**A screen of crystals that contain zinc for a target band gap**

The search covers 11 crystals that contain zinc. Its aim is a band gap of 2.1 eV, within 0.1 eV. Each step is one calculation with PBEsol in CP2K. These calculations start from structures relaxed with HSE06. The table gives the known mean atomic mass for every candidate.

```json
[
  {"candidate": "ZnCd4Te4Se (I-4m2)", "mean atomic mass (u)": 110.44},
  {"candidate": "Zn2GeSnAs4 (I-4)", "mean atomic mass (u)": 77.72},
  {"candidate": "Zn4Si3GeO12 (R3)", "mean atomic mass (u)": 30.52},
  {"candidate": "Zn2SiSnO6 (R3)", "mean atomic mass (u)": 37.35},
  {"candidate": "ZnGeO3 (R3c)", "mean atomic mass (u)": 37.20},
  {"candidate": "Zn4SiGe3O12 (R3)", "mean atomic mass (u)": 34.97},
  {"candidate": "Sr2ZnBiP (P2_1/m)", "mean atomic mass (u)": 96.11},
  {"candidate": "ZnAl4As4Se (R3m)", "mean atomic mass (u)": 55.20},
  {"candidate": "TaZn2N3 (Cmc2_1)", "mean atomic mass (u)": 58.96},
  {"candidate": "HfZn2SnO6 (R3)", "mean atomic mass (u)": 52.40},
  {"candidate": "SrZnO2 (Pnma)", "mean atomic mass (u)": 46.25}
]
```

This search draws on earlier results for crystals that contain zinc. In those, the band gap was mostly smaller when the mean atomic mass was higher. The next candidate is chosen accordingly. For ZnAl4As4Se, the first candidate, the band gap is 1.5 eV. The result falls short. Next comes Zn2SiSnO6, with a lower mean atomic mass of 37.35 u. The calculation gives 2.4 eV. The linear estimate from the last two results is a mean atomic mass of roughly 43.30 u. SrZnO2, with 46.25 u, is the closest of those left, and its result is 2.1 eV. This crystal meets the target of 2.1 eV. The search ends here.